Setting the transverse speed of sound of SiGe (zinc blende) by share of Si replaced by Sn

At which share of Si replaced by Sn does the transverse speed of sound of SiGe (zinc blende) reach 2.549 km/s, within 0.070 km/s? Calculations with r2SCAN in the unnamed plane-wave code are used to find out. Runs can be done only at 0, 25, 50, 75 and 100 %, and at no other settings.

The search opens with a run at 75 %. The result is 2.791 km/s.

Since the result is above the target and one run cannot show the way, the next run is at 50 %. It comes out at 3.097 km/s.

A straight line through the last two runs reaches the target at about 95 %. The nearest available setting is 100 %, which gives 2.558 km/s.

That is within tolerance of the target, so the search stops here after three runs.

For reference, the runs described so far are collected below in the order in which they were made.

```
share replaced (%),transverse speed of sound (km/s)
75,2.791
50,3.097
100,2.558
```